The task is to find the pressure at which AlBN2 (P-6m2) has a minimum direct gap of 3.55 eV, within 0.01 eV, using HSE06 calculations in VASP. Structural relaxation was done beforehand, with PBE+D3(BJ). The search is confined to 0, 0.5, 1, 1.5 and 2 GPa, as these are the only settings at which runs can be made.

Starting at 0 GPa, the calculation gives 3.67 eV. With the first run at a limit of the range and its value too high, the remaining candidates all lie on one side. Trying 0.5 GPa next gives 3.61 eV. A linear estimate puts the target at about 1.00 GPa. With 1 GPa as the closest available setting, the calculation returns 3.55 eV. With that, the target of 3.55 eV is met within the tolerance after three runs.